Which of these 14 films that contain vanadium has a surface energy of 0.504 J/m², within 0.100 J/m²? We calculate the surface energy for one candidate at a time, using PBE in Quantum ESPRESSO.

Here is the mean nearest-neighbour distance for each candidate, as found in earlier calculations:

| candidate | crystal structure | film | mean nearest-neighbour distance (Å) |
|---|---|---|---|
| VPO4(100) | I-4 | 5.2 Å | 1.612 |
| VWN2(100) | Imm2 | 4.2 Å | 2.022 |
| VNi2(100) | Immm | 5.1 Å | 2.421 |
| V3B2(100) | P4/mbm | 8.6 Å | 2.035 |
| MgV2O6(010) | C2/m | 6.9 Å | 1.725 |
| TaVC2(11-20) | R-3m | 4.6 Å | 2.079 |
| VNiSi(110) | half-Heusler | 7.8 Å | 2.320 |
| VSi(010) | Amm2 | 10.5 Å | 2.486 |
| YVSi2(010) | Pmc2_1 | 10.8 Å | 2.534 |
| TiVO4(010) | Cmmm | 9.9 Å | 1.892 |
| VP(11-20) | NiAs type | 11.0 Å | 2.344 |
| YVO4(001) | I4_1/a | 8.5 Å | 1.825 |
| Nb3VC2N2(11-20) | P-6m2 | 7.3 Å | 2.038 |
| VCrO4(110) | Cmcm | 4.6 Å | 1.803 |

Here is a helpful pattern from earlier results: among films that contain vanadium, the mean nearest-neighbour distance and the surface energy mostly rise together. So we let the mean nearest-neighbour distance guide our choice.

1. Our first candidate, VP(11-20), gives 1.935 J/m².
2. The value is above the target. We move to a smaller mean nearest-neighbour distance and pick VWN2(100), with 2.022 Å, which gives 2.761 J/m².
3. VWN2(100) moved us away from the target, which the rule of thumb did not predict. This shows that the mean nearest-neighbour distance is only part of the story. We continue the search. Since the result is too high, the next candidate should have a smaller mean nearest-neighbour distance. We take VPO4(100) (1.612 Å) and get 0.297 J/m².
4. A straight line through the last two results puts the target at a mean nearest-neighbour distance of about 1.646 Å. Of the crystals left, MgV2O6(010) comes nearest, with 1.725 Å, and it gives 0.351 J/m².
5. To bring the value up, we go to a crystal with a larger mean nearest-neighbour distance: VCrO4(110), at 1.803 Å. This gives 0.453 J/m².

So this is the crystal we were looking for, and the search stops here after five runs.